### Crystals of four elements: matching a target band gap

Among 9 crystals of four elements, one with a band gap of 3.805 eV is sought. The tolerance is 0.200 eV. Candidates are calculated one after the other with r2SCAN+rVV10 in VASP 6.6.1. The crystal structures were relaxed beforehand with PBE.

The mean atomic mass needs no calculation here. The known values are listed below.

| candidate | structure | mean atomic mass (u) |
|---|---|---|
| Mg2VAlO6 | Cc | 22.25 |
| TaWCN | P3m1 | 97.70 |
| LuYTa2O8 | C2 | 62.81 |
| CaHfAl2O6 | R32 | 36.85 |
| Ca4Li2PbBi | R-3m | 73.80 |
| CoNiRuSi6 | P3m1 | 43.02 |
| Ba3ZrTi2O9 | Pmm2 | 49.53 |
| ZrHf2Nb2N5 | R3m | 70.41 |
| SrCaZr2O6 | P4/mmm | 40.61 |

The candidates are crystals of four elements. For such crystals of four elements, earlier results link a higher mean atomic mass with a smaller band gap in most cases. The choice relies on this link. The first candidate is CaHfAl2O6. Its band gap comes out at 4.326 eV. The result is too high. Next comes CoNiRuSi6, with a higher mean atomic mass of 43.02 u. Its value is 0.000 eV. Drawn straight through the last two results, the line meets the target near 37.59 u in mean atomic mass. SrCaZr2O6 comes nearest of the rest, at 40.61 u. The value is 3.827 eV. The match is found. The search ends here, after three runs.